Al3Pt2 (P-3m1): c-axis Drude plasma energy against pressure

We look for the pressure at which Al3Pt2 (P-3m1) has a c-axis Drude plasma energy of 4.352 eV. A deviation of up to 0.010 eV is accepted. Each run is a PBEsol calculation with VASP 6.6.1. Runs are only possible at 0, 5, 10 and 20 GPa.

The search begins at 0 GPa, with a result of 4.284 eV.

The opening run used one end of the settings. Its value is below what we want. Only the settings on one side can help now. With 10 GPa, the result is 4.395 eV.

A straight line through the last two points hits the target near 6.1 GPa. Running at 5 GPa, the closest setting, gives 4.346 eV.

The result falls within the tolerance. The search is done, with three runs in total.

Here is the full list of runs. The order is the order in which they were made.

| pressure (GPa) | c-axis Drude plasma energy (eV) |
|---|---|
| 0 | 4.284 |
| 10 | 4.395 |
| 5 | 4.346 |